The question is which of 9 crystals that contain lanthanum has a Fermi velocity of 4.0 ×10⁵ m/s, within 0.2 ×10⁵ m/s. The Fermi velocity is calculated for one candidate at a time with r2SCAN+D3(BJ) in VASP. Earlier calculations give the volume per atom of each candidate. The table lists these values.

| candidate | volume per atom (Å³) |
|---|---|
| LaO (rock salt) | 16.82 |
| LaI2 (I4/mmm) | 36.26 |
| La3Al (Cu3Au type) | 30.24 |
| LaCl (R-3m) | 32.61 |
| La3Mg (Cu3Au type) | 32.91 |
| La3Sn (Cu3Au type) | 31.32 |
| LaIn3 (Cu3Au type) | 26.56 |
| La3In (Cu3Au type) | 31.92 |
| LaS (rock salt) | 25.08 |

For crystals that contain lanthanum, the volume per atom and the Fermi velocity tend to move in opposite directions. A larger volume per atom usually means a lower Fermi velocity. The search uses this pattern.

The calculation for LaO comes first. Its Fermi velocity is 7.3 ×10⁵ m/s. The value is too high. The search moves to a larger volume per atom. For LaS, with 25.08 Å³, the result is 7.5 ×10⁵ m/s. The calculation for LaS did not bring the target closer. Clearly the volume per atom does not decide alone. The search continues. We need to come down, so we try a larger volume per atom: La3Mg at 32.91 Å³, which gives 3.9 ×10⁵ m/s. This result meets the target of 4.0 ×10⁵ m/s. The search ends with this crystal.